At which strain along [010] under uniaxial stress does the mean nearest-neighbour distance of AgMo4 (Fmmm) reach 2.696 Å, within 0.001 Å? Calculations with PET-MAD-S 1.6 in UPET answer this. Runs can be made at -1.5, 0, +1.5 and +3 % only.

The first run, at 0 %, gives 2.693 Å. This falls short of the target. A second run is needed to find the direction. At -1.5 %, the value is 2.696 Å. This is within the tolerance, and the search ended.